# BaLiBi (P-62m): finding the strain along [0001] under uniaxial stress that gives a chosen minimum direct gap

Which strain along [0001] under uniaxial stress puts the minimum direct gap of BaLiBi (P-62m) at 0.95 eV, within 0.01 eV? Calculations with r2SCAN+D3(BJ) in GPAW settle it. Geometries come from an earlier relaxation with PBE. Runs are only available at -1, 0, +1 and +2 %.

First run at 0 %, result 0.91 eV. Too low, but one run can't show which way to move. A second run at +1 %: 0.95 eV. This is within the tolerance, and the search is done.